Finding the strain along [100] under uniaxial stress that gives ZrTiPb2O6 (Amm2) the wanted mean nearest-neighbour distance

The aim is to locate the strain along [100] under uniaxial stress for which ZrTiPb2O6 (Amm2) has a mean nearest-neighbour distance of 2.0333 Å, accurate to 0.0004 Å, and Quantum ESPRESSO calculations at the PBEsol level serve this purpose. Because runs can be performed only at -2, -1, 0, +1 and +2 %, the discussion that follows is confined to these settings.

The opening run is made at 0 % and returns 2.0347 Å. The result so far was too high, and since stretching a crystal usually moves its atoms apart, the next run used -2 %, which gave 2.0298 Å. A straight line through the last two runs reaches the target at about -0.6 %, and the nearest available setting, -1 %, gives 2.0326 Å. Although the neighbouring settings -1 % and 0 % bracket the target of 2.0333 Å, neither result lies within the tolerance, so no setting meets the requirement. Of the two, -1 % comes closest with 2.0326 Å, and linear interpolation places the target at about -0.7 %.